At which pressure does the change in volume per atom of KCdI3 (cubic perovskite) reach -16.00 % within 0.60 %? Determined by calculations with PBEsol in SIESTA. Runs are possible only at 2, 4, 6 and 8 GPa.

Starting at 4 GPa, the result is -11.97 %. The result is too high, but a single run does not give the direction. At 8 GPa: -18.86 %. A straight line through the last two results points to about 6.3 GPa. The nearest setting, 6 GPa, gives -15.77 %. The search is complete after three runs, as this result lies within tolerance.